Finding the biaxial strain in the (0001) plane that gives Cs2O (R-3m) a chosen maximum zone-centre phonon frequency without LO shift

Using r2SCAN+D3(BJ) in the unnamed plane-wave code, we will search for the biaxial strain in the (0001) plane at which the maximum zone-centre phonon frequency without LO shift of Cs2O (R-3m) comes to 285.95 cm⁻¹, allowing a deviation of 2.00 cm⁻¹. Keep in mind that runs can only be done at the following settings: -1.2, 0, +1.2 and +2.4 %.

The first calculation, at +1.2 %, gives 271.90 cm⁻¹. Too low so far. One run is not enough to tell the direction, so the next calculation is at 0 %, giving 281.93 cm⁻¹. The direction was right, yet the step was too small. Going on to −1.2 % gives 291.97 cm⁻¹. No setting gives a result within the tolerance. The two neighbours −1.2 % and 0 % have results on either side of the target of 285.95 cm⁻¹, and 0 % is the closer of them with 281.93 cm⁻¹. A straight line between the two results would meet the target at about −0.5 %.

Below, each run from the steps above appears once, in the same order as in the text.

```
strain (%)	max. phonon at Γ, no LO shift (cm⁻¹)
1.2	271.90
0	281.93
-1.2	291.97
```